At what share of Hg replaced by Mg does the volume per atom of HgTe (zinc blende) reach 34.532 Å³, within 0.070 Å³? Calculations with SG4 in VASP 6.6.1 answer this. Only 0, 25, 50, 75 and 100 % are open to calculation.

At 50 %, the result is 33.866 Å³.

This is too low. With a single run the direction is unknown, so we test 0 % and get 34.561 Å³.

This meets the target, 34.532 Å³, within the tolerance. The search took two runs.